We look for the pressure that gives K2NaAsCl6 (Fm-3m) a lattice parameter a of 10.24 Å, to within 0.02 Å. Each run is a PET-MAD-S 1.6+D3(BJ) calculation in UPET. For this search, the available settings are 0, 1, 2 and 4 GPa. Values in between cannot be calculated.

We start at 1 GPa. The result is 10.11 Å. We know that pressure usually shortens the lattice parameters. The current value is too low. This points to 0 GPa as the next setting. The result is 10.23 Å. This is within the tolerance. The search ends.